Question: which of 9 crystals that contain mercury has a density of 7.35 g/cm³, within 0.10 g/cm³? The density is calculated for one candidate at a time with Stillinger-Weber in LAMMPS. Listed below is the mean atomic mass of each candidate, known in advance.

\begin{tabular}{lr}
\hline
candidate & mean atomic mass (u) \\
\hline
Zn5HgSe2S4 (Cm) & 67.8 \\
Zn4Hg4Se3S5 (Cm) & 91.3 \\
CdHgTeSe (P3m1) & 129.9 \\
ZnHg3Se2S2 (Pm) & 111.2 \\
Hg2TeSe (P3m1) & 151.9 \\
Hg6TeSe2S3 (Cm) & 132.1 \\
ZnHg3Te4 (Cm) & 147.2 \\
Zn2Cd2HgS5 (R3m) & 71.6 \\
CdHgS2 (R3m) & 94.3 \\
\hline
\end{tabular}

Within crystals that contain mercury, the mean atomic mass and the density have tended to rise together: those with a higher mean atomic mass mostly have a higher density. This informs the choice. The first candidate is Hg6TeSe2S3, and its density comes out as 8.01 g/cm³. Too high. Moving to a lower mean atomic mass, the next candidate is ZnHg3Se2S2 (111.2 u), which gives 7.32 g/cm³. The crystal meets the requirement, so no further candidates are checked. Total: two runs.